The question now is at which strain along [001] under uniaxial stress the volume per atom of PaNa3F8 (I4/mmm) reaches 13.05 Å³, to within 0.02 Å³. I answer it with r2SCAN+rVV10 calculations in the unnamed code. The runs I have available cover -1.2, 0, +1.2 and +2.4 % and nothing in between.

The first run, at 0 %, gives 12.99 Å³. So far the result is too low, and I know that stretching a crystal usually gives it more volume. That points me to +1.2 %. It gives 13.09 Å³. I end the search without a match. Settings 0 % and +1.2 % bracket 13.05 Å³, yet both miss it by more than the tolerance. I report +1.2 %, the closer one, with 13.09 Å³, and note that linear interpolation puts the target near +0.7 %.